## Target density of TaMo2 (Fmmm): determination of the required biaxial strain in the (001) plane

Sought is the biaxial strain in the (001) plane at which TaMo2 (Fmmm) has a density of 12.58 g/cm³, within 0.02 g/cm³. Calculations with EAM in LAMMPS are used. Runs are restricted to -0.75, 0, +0.75 and +1.5 %, and no other settings can be used.

A first run is made at 0 %, giving 12.68 g/cm³.

It is known that stretching a crystal usually lowers its density. With the current value too high, +1.5 % was therefore chosen next, and 12.48 g/cm³ was obtained.

From a straight line through the last two results, the target is expected at about +0.75 %. The run at +0.75 %, the nearest possible, gives 12.58 g/cm³.

With this, 12.58 g/cm³ is matched within the tolerance after three runs, and the search is closed.